The share of Ga replaced by Al at which the band gap of Ga6SbAs3P2 (Cm) reaches 0.9 eV, within 0.1 eV, is sought by calculations with G0W0@PBE in VASP. Relaxation of the structures had been carried out beforehand with r2SCAN. Calculations are available for 0, 33.3, 50, 83.3 and 100 % only.

At 83.3 %, the first run yields 1.6 eV. With the value too high and only one run available, the direction is unknown. A second run is therefore made at 33.3 %, giving 1.2 eV.

The direction was correct, though the target was not yet reached. At 0 %, further along, 0.9 eV is obtained. This meets the target: at 0 %, 0.9 eV is obtained, after three runs in all.

All runs described above are listed below in the order in which they were made.

| share replaced (%) | band gap (eV) |
|---|---|
| 83.3 | 1.6 |
| 33.3 | 1.2 |
| 0 | 0.9 |